Choosing the thickness of a hydrogen-capped film with (001) faces for a desired ionisation energy in Sn (diamond)

The ionisation energy of Sn (diamond) depends on the thickness of a hydrogen-capped film with (001) faces, and the task is to find the setting at which it equals 4.971 eV within 0.020 eV. All calculations use PBEsol in VASP. It should be kept in mind that the runs are restricted to the settings 4.9, 6.5, 8.2 and 9.8 Å.

Starting at 4.9 Å, the calculation returns 5.409 eV. The search began at one of the two extreme settings, and the value obtained there was too high. This leaves only the settings on a single side as options, and 6.5 Å was run next. It gave 5.029 eV. The change was in the right direction, though too small, and the setting is therefore taken further, to 8.2 Å. The result is 4.969 eV. This is close enough to the target to end the search, which took three runs in total.